Runs with MACE-MPA-0 in MACE 0.3.16 are used to find the pressure at which TiGeO3 (Amm2) has a lattice parameter a of 3.827 Å, to within 0.006 Å. Calculations are available only at the following settings: 0, 4, 8 and 16 GPa.

A first calculation at 0 GPa gives 3.846 Å.

As the result to date is too high, and because pressure usually shortens the lattice parameters, the search moves to 8 GPa. This gives 3.799 Å.

The last two runs, joined by a straight line, point to about 3.2 GPa. The nearest setting that can be used is 4 GPa, giving 3.828 Å.

As this falls within the tolerance, the search is complete.

For reference, the runs described above are tabulated here in the order in which they were performed.

\begin{tabular}{lr}
\hline
pressure (GPa) & a (Å) \\
\hline
0 & 3.846 \\
8 & 3.799 \\
4 & 3.828 \\
\hline
\end{tabular}